## Which of the lead-doped crystals has the wanted substitution energy

The question is which of 11 lead-doped crystals has a substitution energy of 2.35 eV, within 0.20 eV. The substitution energy is calculated for one candidate at a time with r2SCAN in the unnamed plane-wave code. The change in volume per atom of each candidate is known from earlier calculations and is listed below.

```
candidate	crystal structure	defect	change in volume (%)
Rh	fcc	Pb-doped, cell of 27 atoms	2.25
NaZnAs	P4/nmm	Pb-doped, cell of 24 atoms	6.92
LaBiTeO2	I4mm	Pb-doped, cell of 25 atoms	2.92
Hf3Ti3C2N4	Cm	Pb-doped, cell of 36 atoms	3.71
GaP	wurtzite	Pb-doped, cell of 36 atoms	2.51
Ag2O3	Fdd2	Pb-doped, cell of 30 atoms	1.53
GaAgO2	R-3m	Pb-doped, cell of 52 atoms	3.07
GeSn	wurtzite	Pb-doped, cell of 36 atoms	0.55
Ti2AlN	P6_3/mmc	Pb-doped, cell of 32 atoms	3.43
Nb3In	Pm-3n	Pb-doped, cell of 32 atoms	0.35
SrCuAs	P6_3/mmc	Pb-doped, cell of 24 atoms	4.92
```

The choice is guided by earlier results for lead-doped crystals. In these, crystals with a larger change in volume per atom mostly also have a higher substitution energy.

I start with Pb-doped SrCuAs, which gives 1.83 eV. The result is below the target. I turn to a crystal with a larger change in volume per atom, Pb-doped NaZnAs (6.92 %), which gives 2.24 eV. So this is the crystal that fits the target of 2.35 eV. The search ends after two runs.